Finding the strain along [001] under uniaxial stress that gives AlGaInAs3 (Cm) a chosen uniaxial stress

The aim is to find the strain along [001] under uniaxial stress at which AlGaInAs3 (Cm) has a uniaxial stress of 0.7 GPa, within 0.1 GPa. The runs were made with PBEsol in VASP. Calculations can be run only at the settings -1, -0.5, +0.5 and +1 %, so the answer has to be taken from among these values.

Starting at +0.5 %, the calculation gives 0.3 GPa. Here the value is too low, and more stretching needs more tensile stress. This points to +1 % as the next setting, which yields 0.7 GPa. The result lies within the tolerance, and the search stops here.